Tuning the lattice parameter a of CoS2 (Pa-3) by share of S replaced by Se

It is to be determined at which share of S replaced by Se the lattice parameter a of CoS2 (Pa-3) reaches 5.6751 Å, within 0.0100 Å. This is answered by calculations with r2SCAN in VASP. The available settings are limited to 0, 37.5, 62.5, 87.5 and 100 %, and no runs are possible at other values.

Starting at 37.5 %, the first result is 5.5846 Å. As the value falls short of the target and the direction of change is not yet known, a further run at 87.5 % is carried out. It yields 5.7583 Å. From a linear estimate based on the last two results, the target is expected near 64 %. The closest setting that can be used is 62.5 %, where 5.6723 Å is obtained. With this result inside the tolerance, the search is complete after three runs.

The table below lists each run described above, in the order of execution.

```
share replaced (%)   a (Å)
37.5                5.5846
87.5                5.7583
62.5                5.6723
```